### Finding the share of Br replaced by Cl that gives CsSnBr3 (Pnma) a target formation energy

The task is to find the share of Br replaced by Cl at which CsSnBr3 (Pnma) has a formation energy of −1.342 eV/atom, to within 0.008 eV/atom. The calculations use HSE06 in the unnamed plane-wave code. We can only run the calculation at the following settings: 0, 16.7, 58.3, 91.7 and 100 %.

The first run, at 16.7 %, gives −1.365 eV/atom.

The result falls short of the target. To see which way to go, we make a second run at 0 %, giving −1.342 eV/atom. With this, we are within the tolerance of the target, and no further runs are needed.